# Median optical transition energy of MgP4 (P2_1/c) as a function of share of P replaced by As

Which share of P replaced by As gives MgP4 (P2_1/c) a median optical transition energy of 4.85 eV, within 0.05 eV? Runs with r2SCAN in VASP settle it. The available settings are 0, 12.5, 50, 75 and 100 %, and no others can be run.

At 100 % the result is 3.86 eV. Starting at the extreme setting left a value that is too low. Every remaining setting lies on one side. The next run uses 50 % and gives 4.35 eV.

The last step went the right way but not far enough. At 0 %, further on, the result is 4.85 eV. This meets the target of 4.85 eV within the tolerance, and the search ends after three runs.